**Finding the strain along [100] under uniaxial stress that gives SrTiO3 (I4/mcm) its target maximum zone-centre phonon frequency without LO shift**

For SrTiO3 (I4/mcm), we are looking for the strain along [100] under uniaxial stress that gives a maximum zone-centre phonon frequency without LO shift of 817.05 cm⁻¹ within 0.60 cm⁻¹. Each run is a PBEsol calculation in the unnamed code. For now, the set of settings we can run is limited to -1, 0, +1 and +2 %.

At 0 %, the starting point, the result is 820.44 cm⁻¹. Too high so far. To see which way the value moves, we ran a second point at +2 % and got 812.94 cm⁻¹. From the last two points, a straight line hits the target at roughly +0.9 %. The closest setting on offer is +1 %, with a result of 816.78 cm⁻¹. This is close enough to the target of 817.05 cm⁻¹, and we stop after three runs.